At what share of Ga replaced by In does the lattice parameter a of GaSb (zinc blende) reach 6.31 Å, within 0.02 Å? Calculations with PET-OMAD-S in UPET 0.3.1 answer this. The available settings are 0, 25, 50, 75 and 100 %. No others can be computed.

The first setting tried is 25 %. It yields 6.21 Å. This is too low. With a single run the direction is unknown, so we test 50 % and get 6.32 Å. That is within the tolerance, so no further run is needed. Total: two runs.